The question addressed was at what biaxial strain in the (010) plane the volume per atom of TaNbAsP (Imm2) would be 16.683 Å³, with a tolerance of 0.030 Å³. It was answered by a series of r2SCAN calculations in GPAW. No settings other than -3.6, -2.4, -1.2 and 0 % could be used for the runs.

The initial setting was -1.2 %, for which 16.471 Å³ was obtained.
The current value was too low, and because stretching a crystal usually gives it more volume, the search turned to the side this implied. At 0 % the result was 16.689 Å³.
As this was within the tolerance, the search stopped at that point.